Search over pressure for SiGe (Cm). Target lattice parameter c: 5.5723 Å within 0.0020 Å. Each run is a MACE-MPA-0 calculation in MACE 0.3.16. Calculations can be done for 0, 0.5, 1 and 1.5 GPa and for no other settings.

Run 1, at 0 GPa: 5.5847 Å. Current value: too high. Since pressure usually shortens the lattice parameters, the search moves toward 1 GPa. The run at 1 GPa gives 5.5611 Å. By a straight line through the last two results, the target lies near 0.53 GPa. 0.5 GPa is the closest setting available. It yields 5.5727 Å. This lies within the tolerance. The search ends.